The question here is at which pressure the shortest interatomic distance of TiSi2 (Cmcm) reaches 2.363 Å, within 0.006 Å. We answer it with PBE calculations in the unnamed plane-wave code. Calculations are possible at -2, -1, 0, 1.8, 4.2, 9, 18, 30, 45 and 60 GPa, and at no other settings.

We start at 0 GPa and get 2.404 Å. Running 9 GPa next gives 2.381 Å. This setting was chosen because the value was too high and pressure usually brings the atoms closer together. A straight line through the last two runs reaches the target at about 16.0 GPa. The nearest available setting is 18 GPa, which gives 2.362 Å. This is within the tolerance of the target, so the search stops here.